### Picking a crystal by mean nearest-neighbour distance among crystals of three elements

The goal is to find, among 11 crystals of three elements, a crystal whose mean nearest-neighbour distance is 1.568 Å to within 0.040 Å. The mean nearest-neighbour distance was computed with r2SCAN+D3(BJ) in VASP, candidate by candidate. Known mean atomic mass for all candidates:

| candidate | structure | mean atomic mass (u) |
|---|---|---|
| B2PN | Cmm2 | 16.7 |
| ZnHgSe2 | P-4m2 | 106.0 |
| Al4SbAs3 | P-43m | 56.8 |
| W2TeSe3 | P3m1 | 122.0 |
| B2AsN | Cmm2 | 27.6 |
| MoTeSe | P-6m2 | 100.8 |
| WTeSe | R3m | 130.1 |
| VWS4 | Cm | 60.5 |
| B2SbN | Cmm2 | 39.3 |
| Mg2SbS2 | P6_3/mmc | 46.9 |
| Hf2CS2 | I4/mmm | 86.6 |

Among crystals of three elements, the earlier data show mean atomic mass and mean nearest-neighbour distance mostly rising together: a higher mean atomic mass usually means a larger mean nearest-neighbour distance. The choice of candidates follows that. The first candidate is Mg2SbS2, and its mean nearest-neighbour distance comes out at 2.546 Å. Since the result is above the target, I picked a crystal with a lower mean atomic mass, B2PN with 16.7 u, and got 1.557 Å. It's within the tolerance, so this is the one. Total: two runs.